# Selection by elastic constant C44 from crystals that contain zirconium

This section searches 10 crystals that contain zirconium for an elastic constant C44 of 166 GPa ± 3 GPa. Calculations use SevenNet-l3i5+D3(BJ) in SevenNet, one candidate at a time.

Earlier calculations give the following volume per atom for each candidate.

| candidate | structure | volume per atom (Å³) |
|---|---|---|
| ZrHfGe2O8 | I-4 | 10.54 |
| ZrHfSn2Se2S6 | P3m1 | 22.95 |
| Zr2Se3S | P3m1 | 24.01 |
| CeZrS2O2 | R3m | 19.16 |
| Ba2Zr2Ti3O12 | R-3 | 12.84 |
| ZrS2 | CdI2 type | 22.03 |
| ZrSi5N8 | R-3m | 9.16 |
| Zr2NiPtGe2 | P-4m2 | 18.09 |
| ZrHfGe2O8 | I-4m2 | 11.84 |
| Zr2SeS3 | P3m1 | 22.85 |

For crystals that contain zirconium, earlier results indicate that the elastic constant C44 is mostly lower where the volume per atom is larger. Candidates are selected accordingly.

The first candidate is CeZrS2O2. Its elastic constant C44 is 5 GPa. Too low. Next candidate with a smaller volume per atom: ZrSi5N8 (9.16 Å³), result 165 GPa. This crystal fits the search, which ends after two runs.